The search covers 11 crystals of space group P-62m and stops at one whose elastic constant C13 is 147.3 GPa, within 9.0 GPa. Calculations use PBEsol in the unnamed plane-wave code, one candidate per run. The following table lists the mean nearest-neighbour distance for each candidate, taken from earlier calculations.

```
candidate	mean nearest-neighbour distance (Å)
BaI2	3.50
Zr6GeBi2	2.85
Sc3Al3Ga2Pt	2.65
Rb5AgTe3	3.21
Rh5Mo	2.66
HfTiSi	2.63
Pt5Mo	2.74
K5AgTe3	3.12
TiPdSi	2.50
YMgAg	2.90
Ta2WN3	2.05
```

In crystals of space group P-62m, the elastic constant C13 is mostly lower when the mean nearest-neighbour distance is larger, as earlier results show. The search uses this trend to pick candidates. For BaI2, the first candidate, the result is 19.1 GPa. Too low. The next candidate, YMgAg, has a smaller mean nearest-neighbour distance of 2.90 Å and gives 42.6 GPa. The result lies below the target. Next is TiPdSi, whose mean nearest-neighbour distance of 2.50 Å is smaller, and the calculation gives 141.4 GPa. The value meets the target 147.3 GPa within the tolerance, so this crystal is the result of the search.